At which share of As replaced by P does the mean nearest-neighbour distance of LiZnAs (half-Heusler) equal 2.527 Å, within 0.009 Å? PET-OMAD-S calculations in UPET are used to answer this. Runs are available at 0, 25, 50, 75 and 100 % and at no intermediate or further settings.

The first run, at 100 %, gives 2.455 Å. The first run used a setting at one end of the available range, and the result was too low. Only settings on one side are therefore left, and 50 % was run next. It gave 2.485 Å. The last step went in the right direction but not far enough, so the next run is at 0 %. It gives 2.546 Å. Drawing a straight line through the last two points puts the target near 16 %. The run at 25 %, the nearest available setting, gives 2.500 Å. The results for the neighbouring settings 0 % and 25 % enclose 2.527 Å, but both miss it by more than the tolerance. The search therefore finds no suitable setting. The closest value is 2.546 Å for 0 %, and a straight line between the two results gives about 10 %.